**GaInN2 (Pmc2_1): maximum zone-centre phonon frequency without LO shift against strain along [010] under uniaxial stress**

This search varies the strain along [010] under uniaxial stress for GaInN2 (Pmc2_1). The target is a maximum zone-centre phonon frequency without LO shift of 663.9 cm⁻¹, give or take 0.5 cm⁻¹. The calculations use PET-MAD-S 1.6 in UPET 0.3.1. We can run at -1.5, -0.75, 0, +0.75 and +1.5 %. No other settings are possible.

At +1.5 %, the first run yields 653.8 cm⁻¹. The first run at an extreme setting gave a value that was too low. This leaves settings on one side only. We therefore try +0.75 %. The result is 656.3 cm⁻¹. A linear estimate from the last two runs points to about -1.53 %. We run at -1.5 %, the closest setting available. The result is 663.8 cm⁻¹. That is within the tolerance. The search ends at -1.5 %, with 663.8 cm⁻¹, after three runs.